For CdTe (zinc blende), the volume per atom is to be brought to 34.379 Å³, within 0.010 Å³, by choice of strain along [001] under uniaxial stress. Each run is a calculation with PBEsol in VASP. Runs can be carried out at 0, +1.2, +2.4 and +3.6 % and at no other setting.

Starting at +3.6 % gives 34.451 Å³. With the value too high, the next setting is chosen on the side indicated by physics: stretching a crystal usually gives it more volume. This gives +1.2 %, with the result 34.297 Å³. The linear estimate from the last two runs is about +2.5 %. The next run is at the nearest setting, +2.4 %, and gives 34.374 Å³. The tolerance is met, so no further run is needed.